At what biaxial strain in the (0001) plane does the in-plane stress of Zr5CuPb3 (P6_3/mcm) equal −1.2 GPa to within 0.2 GPa? This is determined by PBE calculations in the unnamed plane-wave code. Runs can be performed at -1, -0.5, +0.5 and +1 %, and at no other setting.

The search begins at −1 %, where the value obtained is −2.5 GPa. Present result: too low. Relevant relation: more stretching needs more tensile stress. Next setting: +0.5 %. Result at +0.5 %: 1.1 GPa.

From the last two runs a linear estimate gives about −0.46 %, so the next run is at −0.5 %, the nearest setting to it. It returns −1.2 GPa. With this result the target of −1.2 GPa is reached within the tolerance, and the search stops.

A complete record of the runs, in the order carried out, is given below.

```
strain (%)  in-plane stress (GPa)
−1                           −2.5
0.5                           1.1
−0.5                         −1.2
```